Which of 13 crystals that contain lead had a volume per atom of 11.36 Å³, within 0.60 Å³? To find out, we calculated the volume per atom of one candidate at a time, using vdW-DF-C09 in SIESTA.

For every candidate, the mean atomic mass was known in advance. It is given in the table below.

```
candidate   structure  mean atomic mass (u)
MnHg2Pb2         Fmmm                   174
Si3Pb            P3m1                    73
SrLi4Pb3N4      I-42m                    66
SiPbP2            R3m                    74
ZrTi2Pb3O9       Pmm2                    64
CdPbTeSe        P-6m2                   132
FePbCO2        P4/mmm                    61
HgPb2S3          Immm                   119
HgPb2Se3         Immm                   142
SrPbCl4        P4/nmm                    73
Ge4PbS5        I4/mmm                    66
SiGePb2O8        C2/m                    54
CaPbSe2        P4/mmm                   101
```

Among crystals that contain lead, a higher mean atomic mass had mostly gone together with a larger volume per atom in earlier results. This pattern helped us decide which candidate to try.

The search started with ZrTi2Pb3O9. The calculation gave 13.20 Å³. We were above the target. Following the rule of thumb, we tried SiGePb2O8, whose mean atomic mass of 54 u is lower. The result was 11.51 Å³. Since this matched the target of 11.36 Å³ closely enough, we had found the crystal we wanted.